**Finding the share of Se replaced by S that gives K2Se (antifluorite) the wanted lattice parameter a**

For K2Se (antifluorite), the task is to tune the share of Se replaced by S until the lattice parameter a is 7.68 Å to within 0.01 Å. The calculations were done with r2SCAN in VASP. We can only run at 0, 25, 50, 75 and 100 %, which means the closest match among those is the best we can report.

At 100 %, the first calculation comes out at 7.41 Å. That first value was too low, and because it came from the setting at the edge of the range, there's just one direction left to try. 75 % came next and gave 7.48 Å. Going by a straight line through the previous two points, the target should be near 4 %. At 0 %, the nearest setting on offer, the result is 7.68 Å. That sits within the tolerance of the target, so no further runs are needed. Total: three runs.